Calculations with rigid-ion Morse in LAMMPS 22 Jul 2025 are used to find the share of Sr replaced by Ca for which SrO (rock salt) attains a mean nearest-neighbour distance of 2.57 Å, to within 0.01 Å. The settings considered here are restricted to 0, 25, 50, 75 and 100 %.

The search is begun at 100 %, where 2.39 Å is found. The first calculation used the setting at one end of the range and gave a value below the target. The search was accordingly restricted to the remaining side, where 50 % yielded 2.48 Å. The last step went in the right direction but not far enough, so 25 % is tried next. It gives 2.53 Å. From a straight line through the two most recent results, the target is expected at about 5 %. The run is made at 0 %, the nearest available setting, and gives 2.57 Å. With this value, the target of 2.57 Å is met within the tolerance, so the search was ended after four runs.